**Searching among crystals that contain ruthenium for a crystal with a chosen density of states near the Fermi level**

Which of 14 crystals that contain ruthenium has a density of states near the Fermi level of 0.79 states/eV per atom, to within 0.04 states/eV per atom? The density of states near the Fermi level is calculated for one candidate after another with revPBE in FLEUR MaX-R8.1. Before these calculations, all structures were relaxed with PBE. Known values of mean atomic mass for the candidates are collected below.

```
candidate,structure,mean atomic mass (u)
MnAlRu6,P4/mmm,86
RuSi2,fluorite,52
CoRuH3,Cmcm,33
MnCo2RuGe2,P-3m1,70
Co2RuSi6,P-3m1,43
Co5Ru3,P-6m2,75
Co5Ru,P2/m,66
Sr2TiRuO6,I4/m,42
IrRu,R-3m,147
TiTa2NbRu4,Cmmm,113
AlRu,CsCl type,64
Nb3V3Ru2,R3m,79
NiPdPtRu3,Pmm2,111
NiRu,P3m1,80
```

The choice of candidates draws on earlier results for crystals that contain ruthenium, in which those with a higher mean atomic mass mostly show a higher density of states near the Fermi level.

1. For the first candidate, Sr2TiRuO6, the density of states near the Fermi level comes out at 0.60 states/eV per atom.
2. Since the result is too low, AlRu is chosen next for its higher mean atomic mass of 64 u, and it gives 0.81 states/eV per atom.

With this result the crystal that was looked for has been found.